Which of 12 crystals that contain magnesium has an effective hole mass of 2.1 mₑ, within 0.1 mₑ? We calculated the effective hole mass with r2SCAN in VASP 6.6.1, one candidate at a time.

As a starting point, the table below lists the band gap of each candidate as obtained in earlier calculations.

```
candidate    structure  band gap (eV)
Mg5TeSe2S2          Cm            2.3
Mg2ZnCd5O8          Pm            0.6
KMgBiH6           P3m1            2.8
MgZn8CdSe10       P3m1            1.5
Mg5Te3Se2          R3m            2.4
KYMgH6            P3m1            2.3
Mg4TeSe3         P-43m            2.7
MgCd3Se2S2         R3m            1.4
MgZn7O8             Cm            1.5
MgZn5Al4N8          C2            1.7
MgPb4Se2S3          Cm            0.9
Mg3Al2S6            R3            3.7
```

Among crystals that contain magnesium, a larger band gap has mostly been found together with a larger effective hole mass in earlier results, and the selection of candidates was guided accordingly.

The first candidate, Mg4TeSe3, gives an effective hole mass of 0.5 mₑ. To raise the result, we selected a crystal with a larger band gap: Mg3Al2S6, at 3.7 eV. Its calculation yields 2.1 mₑ. This agrees with the target of 2.1 mₑ within the tolerance, so this crystal is the one sought, identified after two runs.